**Biaxial strain in the (100) plane as a handle on the mean nearest-neighbour distance of La2LuY3O9 (Cm)**

Task: find the biaxial strain in the (100) plane at which the mean nearest-neighbour distance of La2LuY3O9 (Cm) reaches 2.2706 Å, within 0.0010 Å. Each trial is a PBE calculation in VASP 6.6.1. Runs can only be set up at the following settings: -3, -2, -1 and 0 %.

The search begins at 0 %, which gives 2.2859 Å.

So far the result is too high, and it is known that stretching a crystal usually moves its atoms apart. The search therefore continues with −1 % and obtains 2.2792 Å.

Taking a straight line through the last two points, the target falls at about −2.3 %. Running at the nearest setting, −2 %, gives 2.2709 Å.

Since this is within the tolerance, no further runs are needed. In total the search took three runs.